Finding the biaxial strain in the (0001) plane that gives WMoSe4 (P-6m2) the right volume per atom

At what biaxial strain in the (0001) plane does WMoSe4 (P-6m2) arrive at a volume per atom of 19.46 Å³, give or take 0.05 Å³? The search below answers this with PBE+D3(BJ) calculations in GPAW. Because runs can only be performed at -1.6, -0.8, 0, +0.8 and +1.6 %, the question comes down to choosing among these settings.

At 0 %, the opening run comes out at 19.74 Å³. It is known that stretching a crystal usually gives it more volume. Since the value found so far is too high, the search shifts accordingly to -1.6 %, where the result is 19.24 Å³. On a linear estimate, the target lies at about -0.90 %. The nearest setting that can be used is -0.8 %, and it gives 19.49 Å³. That falls inside the tolerance, which brings the search to a close.